**The minimum direct gap of crystals with the wurtzite structure and the choice of a suitable crystal**

From 12 crystals with the wurtzite structure, a crystal is to be identified whose minimum direct gap is 3.97 eV, within 0.20 eV. The minimum direct gap is obtained one candidate at a time from PBE0@PBE calculations in GPAW 26.7.0. Before these calculations, the structures were relaxed with PBEsol. For each candidate, the already known mean atomic mass is listed below.

<table>
<tr><th>candidate</th><th>mean atomic mass (u)</th></tr>
<tr><td>InP</td><td>73</td></tr>
<tr><td>AlP</td><td>29</td></tr>
<tr><td>AlN</td><td>20</td></tr>
<tr><td>BP</td><td>21</td></tr>
<tr><td>MgS</td><td>28</td></tr>
<tr><td>SnC</td><td>65</td></tr>
<tr><td>CdSe</td><td>96</td></tr>
<tr><td>BN</td><td>12</td></tr>
<tr><td>BAs</td><td>43</td></tr>
<tr><td>CdS</td><td>72</td></tr>
<tr><td>ZnS</td><td>49</td></tr>
<tr><td>GaN</td><td>42</td></tr>
</table>

Among crystals with the wurtzite structure, the minimum direct gap has in earlier results mostly fallen as the mean atomic mass rises, and the search is guided accordingly.

The search begins with BP. Its minimum direct gap is calculated to be 4.27 eV. The value is too high. Taking MgS next, whose mean atomic mass is 28 u and thus higher, gives 5.19 eV. Against the rule of thumb, the result for MgS lies further from the target. Evidently the mean atomic mass does not account for everything, and the search goes on. As the value exceeds the target, the next candidate should have a higher mean atomic mass. This is BAs, at 43 u, which gives 3.65 eV. A straight line through the last two results puts the target at a mean atomic mass of about 40 u. Of the crystals left, GaN comes nearest, with 42 u. It gives 3.86 eV. This lies within the tolerance, and the crystal is accordingly the one sought.